**Determination of the strain along [1-100] under uniaxial stress that yields a target density in Ga2TeSe (P-6m2)**

At which strain along [1-100] under uniaxial stress does the density of Ga2TeSe (P-6m2) come to 5.468 g/cm³, within 0.004 g/cm³? This is determined from PBEsol+D3(BJ) calculations carried out in SIESTA 5.4.2. Calculations can be carried out only at -1.6, -0.8, 0, +0.8 and +1.6 %.

A first calculation at 0 % gives 5.489 g/cm³.

The current value is too high. It is known that stretching a crystal usually lowers its density. The search therefore moves to +1.6 %, which yields 5.445 g/cm³.

A straight line through the last two runs reaches the target at about +0.76 %. The nearest available setting, +0.8 %, gives 5.467 g/cm³.

Since this is within the tolerance, the search terminates here, having required three runs.